The search covers 12 crystals that contain lead, with the aim of finding a maximum zone-centre phonon frequency without LO shift of 646.3 cm⁻¹ (tolerance 30.0 cm⁻¹). Candidates were calculated one after another with PBE in VASP 6.6.1. Earlier calculations give the following values of the bulk modulus for the candidates.

| candidate | structure | bulk modulus (GPa) |
|---|---|---|
| CaPbS2 | P4/mmm | 55 |
| CdPb2Te3 | P-3m1 | 41 |
| PbSbAsO6 | P312 | 103 |
| CaPbF4 | P4/mmm | 72 |
| Si2PbN4 | I-42d | 170 |
| Sr2HfPbO6 | Fm-3m | 136 |
| NbPbAsO6 | P312 | 99 |
| Zr2SnPbO6 | P4/mmm | 157 |
| TaPbO3 | cubic perovskite | 189 |
| SnPbTe2 | R-3m | 40 |
| Ba2Sn3PbO9 | P4/mmm | 138 |
| CdPbF4 | P4/mmm | 79 |

Earlier results for crystals that contain lead show that those with a higher bulk modulus mostly have a higher maximum zone-centre phonon frequency without LO shift. This trend guided the choice of candidates.

The first candidate is CaPbF4, with a maximum zone-centre phonon frequency without LO shift of 351.8 cm⁻¹.

Too low. Moving to a higher bulk modulus, the next candidate is Sr2HfPbO6 (136 GPa), which yields 779.8 cm⁻¹.

The linear estimate from the last two results is a bulk modulus of about 116 GPa. The closest remaining candidate is PbSbAsO6, with 103 GPa, and it yields 653.5 cm⁻¹.

This crystal meets the criterion, and the search stops here.